This section seeks the biaxial strain in the (0001) plane at which Al3As2P (P3m1) attains a mean nearest-neighbour distance of 2.4225 Å, to within 0.0010 Å, using PET-MAD-S 1.6 as implemented in UPET. Calculations are available only at -0.5, 0, +0.5 and +1 %, so the answer can be given only in terms of these settings.

A first calculation at -0.5 % gives a value of 2.4092 Å. The present value is too low. Given that stretching a crystal usually moves its atoms apart, the appropriate step is towards +0.5 %, and the run at that setting returned 2.4201 Å. The change went the right way without going far enough, so a run further along, at +1 %, follows. It gives 2.4257 Å. Since the target of 2.4225 Å falls between the results at +0.5 % and +1 %, two adjacent settings, and neither is within the tolerance, the search concludes without a match. The nearer of the two is +0.5 %, which gave 2.4201 Å, and a linear interpolation suggests that the target would be reached near +0.71 %.

The complete sequence of runs set out above is given in the table below, from the first calculation to the last.

\begin{tabular}{lr}
\hline
strain (\%) & mean nearest-neighbour distance (Å) \\
\hline
-0.5 & 2.4092 \\
0.5 & 2.4201 \\
1 & 2.4257 \\
\hline
\end{tabular}